## The thickness of a hydrogen-capped film with (10-10) faces that gives Ge3Sn (P-3m1) a chosen ionisation energy

The task is to find a thickness of a hydrogen-capped film with (10-10) faces for Ge3Sn (P-3m1). At that thickness of a hydrogen-capped film with (10-10) faces, the ionisation energy should be 4.27 eV, within 0.03 eV. Calculations with PBE+D3(BJ) in CP2K 2026.2 answer this. The geometries were not relaxed in this step. They had been relaxed with PBEsol before. The settings at which a calculation may be performed are restricted to 3.6, 7.2, 10.8 and 14.4 Å.

Start at 3.6 Å. The result is 4.83 eV. The first run used a setting at one end of the range. Its result was too high. Only settings on one side remain. The next run uses 7.2 Å. It gives 4.50 eV.

The value moved toward the target. It did not reach it. A run at 10.8 Å, further in the same direction, gives 4.36 eV. The last step went the right way but not far enough. So the next run is further on, at 14.4 Å. It gives 4.29 eV. The target is 4.27 eV, and this is within the tolerance. We stop here.